Target for this search: a transverse speed of sound of 3.280 km/s, within 0.080 km/s, among 11 crystals of three elements. Candidates are calculated in turn with PET-OMat-S in UPET. Known values of mean atomic mass for the candidates are collected below.

```
candidate,mean atomic mass (u)
MnGa2O4 (spinel),37
AlFe2Co3 (P-3m1),53
Fe2Co3Au3 (P4mm),110
Ca4P2O (I4/mmm),34
BaNi3O4 (Cmmm),47
Ni3RuSi8 (Pm-3m),42
Ga6InN7 (R-3m),45
Cs6ZnSe4 (P6_3mc),107
V3Fe3Co2 (P-4m2),55
AlCuPd2 (I4/mmm),76
Co2SeS (P-6m2),57
```

For crystals of three elements, earlier results indicate that transverse speed of sound mostly falls where mean atomic mass is higher. The search uses this to pick candidates.

The search begins with Co2SeS, which gives 2.215 km/s. The value lies below the target. A candidate with a lower mean atomic mass is needed. Ca4P2O, at 34 u, gives 4.148 km/s. Next, Ga6InN7 is chosen, since its mean atomic mass of 45 u lies nearest to the 44 u given by a straight line through the last two results. It gives 4.040 km/s. Since the result is too high, V3Fe3Co2 is chosen next for its higher mean atomic mass of 55 u, and it gives 3.230 km/s. With this result the crystal that was looked for has been found.